Which of 8 crystals that contain aluminium has an elastic constant C12 of 69 GPa, within 2 GPa? Candidates are calculated one at a time with LDA in CP2K.

The following table gives the formation energy of every candidate. These values come from earlier calculations.

| candidate | structure | formation energy (eV/atom) |
|---|---|---|
| ScAlN2 | P4/mmm | −1.86 |
| AlAsPN | R3m | −0.09 |
| AlInS3 | P6_3/mmc | −0.90 |
| Ca3Al | Fm-3m | −0.06 |
| Al3AsPN | P3m1 | −0.61 |
| AlIn2Bi3 | P3m1 | 0.02 |
| CaAl2 | cubic Laves | −0.37 |
| Al2GaAs2P | P3m1 | −0.48 |

For crystals that contain aluminium, earlier results indicate that the elastic constant C12 is mostly lower when the formation energy is higher. This rule guided the next choice. The search begins with AlInS3, which gives 87 GPa. The result is too high, so a crystal with a higher formation energy is chosen next: Al3AsPN, with −0.61 eV/atom. It gives 69 GPa. Since the result agrees with 69 GPa, this crystal is the one that was looked for.